### Finding the biaxial strain in the (100) plane that gives RbBSe3 (P2_1/c) a chosen mean nearest-neighbour distance

For RbBSe3 (P2_1/c), the task is to find the biaxial strain in the (100) plane at which the mean nearest-neighbour distance equals 2.3838 Å to within 0.0005 Å. The runs below are PBE calculations done in CP2K 2026.2. Keep in mind that the settings are fixed in advance. Only -0.8, 0, +0.8 and +1.6 % can be used.

At +0.8 %, the first run gives a value of 2.3811 Å. To correct a value that is too low, we use the fact that stretching a crystal usually moves its atoms apart. This leads to +1.6 %, and the run gives 2.3841 Å. That is close enough to 2.3838 Å, and no further runs are needed. For exactly 2.3838 Å, interpolation between the runs gives a setting of about +1.520 %.